### How the biaxial strain in the (0001) plane can be chosen to give ZnS (P6_3mc) a set band gap

We now ask at which biaxial strain in the (0001) plane the band gap of ZnS (P6_3mc) reaches 1.752 eV, to within 0.020 eV, and we answer this with calculations using PBEsol in GPAW 26.7.0. We should keep in mind that runs are possible only at 0, +1, +2 and +3 %.

Our first run is made at 0 % and returns 2.082 eV.

A value that is too high at an end of the range tells us which way to go, since settings exist on one side only. The next step is +1 %, and this run gives 1.976 eV.

Fitting a straight line to the last two points, we expect the target at about +3.1 %, so the next run is at +3 %, the nearest available setting. It yields 1.746 eV.

Since this is within the tolerance of the target, the search ends at this point.